To locate the biaxial strain in the (0001) plane that brings the volume per atom of Si3N4 (P31c) to 10.53 Å³ (tolerance 0.01 Å³), we carried out a series of PBEsol calculations with VASP 6.6.1. Calculations are available only at the following settings: -1, -0.5, 0, +0.5 and +1 %.

The first run, at +1 %, gives 10.68 Å³. It is known that stretching a crystal usually gives it more volume. As the value so far was too high, the search moved to 0 %, where the result was 10.53 Å³. With the target of 10.53 Å³ reproduced within the tolerance, the search is complete.